Determination of the biaxial strain in the (0001) plane at which Mg2AsCl (R3m) attains a target band gap

The biaxial strain in the (0001) plane at which the band gap of Mg2AsCl (R3m) reaches 0.442 eV, within 0.010 eV, was sought by calculations at the LAK level with VASP 6.6.1. Only the settings -3, -1.5, 0, +1.5 and +3 % can be used for the runs.

The starting point was +3 %, for which 0.477 eV was found. A value above the target was obtained in the first run, which used a setting at one end of the range. The search is therefore continued on the one remaining side, with 0 %. The result is 0.404 eV.

According to a straight line through the last two runs, the target lies at about +1.6 %. The closest setting available, +1.5 %, gave 0.446 eV. The tolerance is met, and the search is concluded with three runs in total.